The question is which pressure gives Al2GaAs2P (P3m1) a band gap of 1.289 eV, within 0.008 eV. Runs at several settings with PBEsol in SIESTA answer it. For reference, the available settings are 0, 1.5, 3, 4.5 and 6 GPa, and no others.

Starting at 3 GPa, the calculation gives 1.213 eV. The value is below the target, and a single run cannot tell the direction, so we try 4.5 GPa next. The result is 1.175 eV.

A straight line through the last two runs reaches the target at about 0.0 GPa. The nearest available setting is 0 GPa, which gives 1.293 eV. The value is now close enough to 1.289 eV, and the search ends after three runs.